The aim is to find the biaxial strain in the (0001) plane at which ScAlInN3 (P3m1) has a strain normal to the plane of 0.451 %, to within 0.050 %. I use PET-OMAD-S in UPET 0.3.1. Available settings: -1, -0.5, +0.5 and +1 %. Calculations at other settings are not possible.

The first run, at -0.5 %, gives 0.235 %. Result so far: too low. It is known that a crystal that is stretched in a plane usually gets thinner across it, which points to -1 %. That run gives 0.464 %. This result lies within the tolerance of the target, and I stop after two runs.